I used r2SCAN in GPAW 26.7.0 to find which of 9 crystals of space group Pmmm that contain tellurium reaches a lattice parameter c of 8.584 Å. The tolerance was 0.060 Å, and each run covered one candidate.

Each candidate's mean atomic mass is already available. I list them below.

| candidate | mean atomic mass (u) |
|---|---|
| Mg3PtTe2Se2 | 85.14 |
| SiGeSn2Te8 | 113.24 |
| Mg3SnTe2Se2 | 75.60 |
| Ge3SnTe4 | 105.88 |
| Mg3CdTe2Se2 | 74.81 |
| Pb4TeSeS2 | 137.44 |
| Mg2Cd2TeS3 | 62.15 |
| Mg3HgTe2Se2 | 85.83 |
| Hf2SiGeTe8 | 123.21 |

I went by a trend seen in earlier results for crystals of space group Pmmm that contain tellurium. Those with a higher mean atomic mass mostly have a larger lattice parameter c.

I started with Mg3HgTe2Se2, which gives 8.292 Å. The value is too low. Next came Ge3SnTe4, with a higher mean atomic mass of 105.88 u. That gives 8.583 Å. That settles it, after two runs in total.